For MgV2O6 (C2/m), find the strain along [100] under uniaxial stress that gives a uniaxial stress of 0.5 GPa, within 0.1 GPa. Method PBEsol, program Quantum ESPRESSO. The settings are limited to -1.6, -0.8, +0.8 and +1.6 %.

Beginning at +0.8 %: 0.2 GPa.

So far the value is too low. It is known that more stretching needs more tensile stress, so the next run uses +1.6 % and gives 0.5 GPa. That meets the target of 0.5 GPa within tolerance after two runs. Search complete.